**B2PN (P-4m2): the strain along [001] under uniaxial stress needed for a wanted volume per atom**

I search for the strain along [001] under uniaxial stress that brings the volume per atom of B2PN (P-4m2) to 8.469 Å³ ± 0.005 Å³, calculating with LDA in SIESTA. I can run calculations only at the following settings: -1, -0.5, 0, +0.5 and +1 %.

I start at 0 % and obtain 8.493 Å³. The value so far is too high. Since stretching a crystal usually gives it more volume, I moved to -1 %, which gives 8.445 Å³. A straight line through the last two runs reaches the target at about -0.50 %. The nearest available setting is -0.5 %, which gives 8.469 Å³. This meets the target within the tolerance, which ends the search after three runs.